Adjusting the thickness of a film with (010) faces to set the minimum direct gap of Ge2TeS (Cm)

Using HSE06 in VASP 6.6.1, we look for the thickness of a film with (010) faces that gives Ge2TeS (Cm) a minimum direct gap of 1.87 eV, within 0.03 eV. The crystal structures had been relaxed beforehand with another method, PBE. Calculations are available only at the following settings: 4, 8.1, 12.1 and 16.1 Å.

We begin at 12.1 Å and obtain 1.44 eV. The value is too low. Since one run alone does not show which way to go, we make a second at 16.1 Å, which gives 1.33 eV.

The last step went the wrong way, so the next run is made on the other side, at 8.1 Å. It gives 1.62 eV. This is closer, but not yet close enough. Going further in the same direction, to 4 Å, we obtain 1.87 eV. With this result inside the tolerance, the search is complete. It took four runs.